# Screening crystals of space group R-3m for a crystal with a given density

We want to find, among 9 crystals of space group R-3m, one whose density is 5.96 g/cm³ to within 0.20 g/cm³. Each candidate is calculated in turn with PET-OMAD-S in UPET. The candidates and their known mean atomic mass are these:

```
candidate	mean atomic mass (u)
NaYS2	44
CuSbS2	62
Ta5W2C7	97
VMo2B6	34
Ba2CuClO2	68
In2CN	64
As	75
Mg	24
NiCu3	62
```

Earlier results help here. Among crystals of space group R-3m, those whose mean atomic mass is higher mostly have a density that is higher, and this guides the choice.

1. For Ba2CuClO2, the first candidate, the result is 4.58 g/cm³.
2. The result is too low. Following the rule of thumb, we pick As, which has a higher mean atomic mass of 75 u, and obtain 6.01 g/cm³.

This crystal is the one we were looking for, found after two runs.